Which of 11 crystals that contain tungsten reaches a density of 6.1 g/cm³, within 0.4 g/cm³? We answer by computing candidates in turn with PBEsol in the unnamed plane-wave code. The mean atomic mass is already known for every candidate, as listed below.

| candidate | structure | mean atomic mass (u) |
|---|---|---|
| CaWO4 | I4_1/a | 47.99 |
| W3O | Pmm2 | 141.88 |
| WGe2 | I4/mmm | 109.70 |
| WSe2 | P6_3/mmc | 113.93 |
| WC | Pm-3m | 97.93 |
| W2C | P-3m1 | 126.56 |
| W2C | P-31m | 126.56 |
| WTe | P4/nmm | 155.72 |
| Al5W | P6_322 | 53.12 |
| WS2 | R3m | 82.65 |
| WSi2 | I4/mmm | 80.00 |

The choice of candidates follows a trend in earlier results for crystals that contain tungsten. There, a higher mean atomic mass mostly comes with a higher density. The first candidate is WSi2. Its density comes out as 9.9 g/cm³. The value lies above the target, so we move to a lower mean atomic mass. CaWO4 has 47.99 u and gives 6.2 g/cm³. This crystal is therefore the one sought, and the search ends.